**CdPbTeSe (R3m): setting the uniaxial stress by means of strain along [0001] under uniaxial stress**

The aim is to find the strain along [0001] under uniaxial stress at which the uniaxial stress of CdPbTeSe (R3m) reaches −0.61 GPa, within 0.06 GPa. This is determined by calculations with revTPSS in VASP 6.6.1. The set of admissible settings is restricted to -1.6, -0.8, +0.8 and +1.6 %.

The search begins at −0.8 %, where the result is −0.30 GPa.

The present value is too high. As more stretching needs more tensile stress, the appropriate next setting is −1.6 %. The calculation at this setting gives −0.61 GPa.

The result matches the target within the tolerance, and the workflow stops after two runs.